Problem: at which biaxial strain in the (100) plane does the volume per atom of YTaO4 (P2/c) reach 12.18 Å³, within 0.02 Å³? We answer this with PBEsol calculations in Quantum ESPRESSO 7.5. Calculations are available only at the following settings: -1, -0.5, 0, +0.5 and +1 %.

To start, we try 0 %, which gives 12.09 Å³. Recall that stretching a crystal usually gives it more volume. The value so far being too low, the next run takes +0.5 %, and the result is 12.17 Å³. We have reached the target of 12.18 Å³ within the tolerance, so we stop.